The question here is at which biaxial strain in the (001) plane the minimum direct gap of CsF (rock salt) reaches 5.21 eV, within 0.02 eV. We answer it with rev-vdW-DF2 calculations in CP2K 2026.2. You can choose from 0, +1.5, +3 and +4.5 %. Other settings cannot be run.

We start at 0 % and get 5.55 eV. With the first run at the end of the range already too high, every remaining candidate lies on one side. The workflow picks +1.5 % and obtains 5.38 eV. The last two results, joined by a straight line, point to about +3.0 %. Running at the nearest available setting, +3 %, gives 5.22 eV. That is close enough to 5.21 eV, and the search ends after three runs.

For reference, here are all of the runs from this section in the order they were made.

```
strain (%)  minimum direct gap (eV)
0                              5.55
1.5                            5.38
3                              5.22
```